To find which of 8 crystals of space group Pmm2 had a Fermi velocity of 3.5 ×10⁵ m/s (tolerance 0.1 ×10⁵ m/s), I calculated the Fermi velocity candidate by candidate using CP2K with rev-vdW-DF2. Values of volume per atom for all candidates were available from earlier calculations, as follows:

```
candidate  volume per atom (Å³)
TaWN2                     10.46
Ag3As                     18.12
SnGeSiC                   18.78
GaInSbN                   21.88
NiRu3                     13.01
TiNbN2                    10.38
ZrWS2                     16.00
HfSiC2                    12.44
```

In earlier results for crystals of space group Pmm2, the Fermi velocity was mostly higher when the volume per atom was larger, which I used to pick the next candidate.

The search began with GaInSbN, for which I got 7.0 ×10⁵ m/s.

Since the value was too high, I went for NiRu3, with a smaller volume per atom of 13.01 Å³. It came out at 3.5 ×10⁵ m/s.

The result was within the tolerance, so the search among the crystals ended here after two runs.